## The pressure at which Mg2Si (antifluorite) reaches a given lattice parameter a

Target: a lattice parameter a of 6.335 Å for Mg2Si (antifluorite), within 0.010 Å. Variable: pressure. Method: PBE in CP2K. The set of possible settings is fixed. It consists of 0, 1.5, 3, 4.5 and 6 GPa.

The first run is at 4.5 GPa. It gives 6.211 Å.

Because pressure usually shortens the lattice parameters and the current value is too low, the next setting to try is 3 GPa. This yields 6.256 Å.

By a linear estimate the target lies near 0.4 GPa. The nearest setting available is 0 GPa. Result: 6.361 Å.

The target lies between the results at 0 GPa and 3 GPa. The next run is at 1.5 GPa, between them. It gives 6.306 Å.

The target of 6.335 Å sits between two neighbouring settings, 0 GPa and 1.5 GPa. Neither result is within the tolerance. The best available choice is 0 GPa, which gives 6.361 Å. A linear estimate places the target at about 0.7 GPa.